At which biaxial strain in the (001) plane does MgF2 (rutile) have a density of 3.094 g/cm³, within 0.008 g/cm³? The calculations below, done with PBE in SIESTA 5.4.2, answer this. The setup allows runs at -2, -1, 0, +1 and +2 % and at no other settings.

Starting at 0 % gives 3.020 g/cm³. The value so far is too low. Since stretching a crystal usually lowers its density, the next run was −2 %, which gave 3.098 g/cm³. This lies within the tolerance of the target, which ends the search.